To find which of 10 crystals that contain zirconium reaches a minimum direct gap of 2.03 eV within 0.07 eV, candidates are calculated in turn with PBEsol in Quantum ESPRESSO.

For each candidate, the formation energy has been computed before. The following table lists these values.

| candidate | structure | formation energy (eV/atom) |
|---|---|---|
| ZrHf3O8 | P-4m2 | -3.5996 |
| BaZrS3 | Pnma | -1.9023 |
| ZrGe3O8 | Cm | -2.0824 |
| Sr2ZrHfO6 | Amm2 | -3.3985 |
| ZrHf2GeO8 | Cmmm | -3.0528 |
| ZrHf3O8 | R-3m | -3.5782 |
| Ca2ZrHfO6 | I4/m | -3.3669 |
| ZrHfTi2O8 | Amm2 | -3.2541 |
| Sr4ZrO6 | R-3c | -3.0323 |
| ZrTiO4 | I-4m2 | -3.2883 |

The search is guided by a trend seen in earlier results for crystals that contain zirconium, where a higher formation energy mostly comes with a smaller minimum direct gap.

The search starts with Sr2ZrHfO6. Its calculated minimum direct gap is 3.89 eV. The value is above the target. The next candidate therefore has a higher formation energy: ZrGe3O8, at -2.0824 eV/atom, gives 2.89 eV. As the result exceeds the target, we turn to a crystal with a higher formation energy, namely BaZrS3 (-1.9023 eV/atom), which yields 0.92 eV. In total the search used three runs. By the results obtained and the rule that steered the choice of candidates, the crystal being sought should have a formation energy somewhere between -2.0824 eV/atom and -1.9023 eV/atom. Since none of the remaining candidates lies in this range, the search ends without finding one. Among the results, ZrGe3O8 came closest with 2.89 eV.